Calculations with PBE0@PBE in GPAW were used to find at which pressure the minimum direct gap of GaN (wurtzite) came to 4.025 eV, within 0.020 eV. The crystal structures had been relaxed with PBEsol before these calculations. Runs were possible only at 0, 4, 8 and 12 GPa.

The search began at 0 GPa, which gave 3.863 eV. Starting from an extreme setting gave a value that was too low. With every remaining setting on one side, 4 GPa was tried next, and the result was 4.031 eV. Since this lay within the tolerance, the search was complete. Interpolating between the runs put exactly 4.025 eV at about 3.86 GPa.